Target: Debye temperature equal to 187.96 K within 9.00 K, among 11 crystals that contain palladium. Method PET-OMat-S, code UPET 0.3.1, one candidate per run. Each candidate already has a calculated mean nearest-neighbour distance from earlier work. These are the values:

```json
[
  {"candidate": "FeNi4Pd2Pt", "structure": "P4mm", "mean nearest-neighbour distance (Å)": 2.54},
  {"candidate": "Mn3Pd", "structure": "P-6m2", "mean nearest-neighbour distance (Å)": 2.49},
  {"candidate": "NiPdIrRuSi8", "structure": "P2/m", "mean nearest-neighbour distance (Å)": 2.41},
  {"candidate": "Zr2PdPtSiGe", "structure": "Pmm2", "mean nearest-neighbour distance (Å)": 2.64},
  {"candidate": "InPd4Bi", "structure": "P-6m2", "mean nearest-neighbour distance (Å)": 2.73},
  {"candidate": "Fe4Pd", "structure": "I4/mmm", "mean nearest-neighbour distance (Å)": 2.51},
  {"candidate": "LaPd2Ge3", "structure": "P6/mmm", "mean nearest-neighbour distance (Å)": 2.78},
  {"candidate": "Ti2V2PdSi3", "structure": "Pm", "mean nearest-neighbour distance (Å)": 2.47},
  {"candidate": "NiPdPtRu3", "structure": "Pmm2", "mean nearest-neighbour distance (Å)": 2.57},
  {"candidate": "Pd3Ir", "structure": "P-3m1", "mean nearest-neighbour distance (Å)": 2.75},
  {"candidate": "PdRuSi2", "structure": "P2_1", "mean nearest-neighbour distance (Å)": 2.47}
]
```

The choice is guided by earlier results for crystals that contain palladium, where a larger mean nearest-neighbour distance mostly came with a lower Debye temperature.

I started with FeNi4Pd2Pt. Result: 369.51 K. Too high. Moving to a larger mean nearest-neighbour distance, I ran LaPd2Ge3 (mean nearest-neighbour distance 2.78 Å) and got 194.05 K. That is close enough to 187.96 K to be within the tolerance, so this crystal is the one sought.